At which pressure does the density of SiGe3O8 (Immm) reach 5.77 g/cm³, within 0.01 g/cm³? Calculations with rigid-ion Morse in LAMMPS answer this. The choice is limited to 0, 1.5, 3, 4.5 and 6 GPa, since runs are possible only there.

The search starts at 0 GPa, which gives 5.66 g/cm³. The value so far is too low. Since pressure raises the density, the next setting is 3 GPa, which gives 5.72 g/cm³. A linear estimate from the last two runs puts the target near 5.5 GPa. The closest available setting is 6 GPa, which gives 5.77 g/cm³. The search therefore ends, since the result is within the tolerance.